## Screening crystals of space group Pmn2_1 for a wanted shear modulus

Goal: a shear modulus of 46 GPa ± 1 GPa among 8 crystals of space group Pmn2_1. Candidates are calculated one by one (PBE+D3(BJ), VASP 6.6.1).

The table lists the formation energy of every candidate, as known from earlier calculations.

\begin{tabular}{lr}
\hline
candidate & formation energy (eV/atom) \\
\hline
Bi2PICl2 & -0.5863 \\
AlHO2 & -2.3582 \\
BiSbS2I2 & -0.5912 \\
WMoTe2Se2 & -0.3295 \\
Sb2S2IBr & -0.5803 \\
SnO & -1.2818 \\
Sb4Te3Se3 & -0.1648 \\
W2TeS3 & -0.7048 \\
\hline
\end{tabular}

Earlier results for crystals of space group Pmn2_1 show that those with a higher formation energy mostly have a lower shear modulus. This guides the choice.

The first run, for Sb4Te3Se3, gives 12 GPa. Below the target, so a lower formation energy is needed: W2TeS3, at −0.7048 eV/atom, gives 46 GPa. The result meets 46 GPa within the tolerance, and this crystal is the one looked for.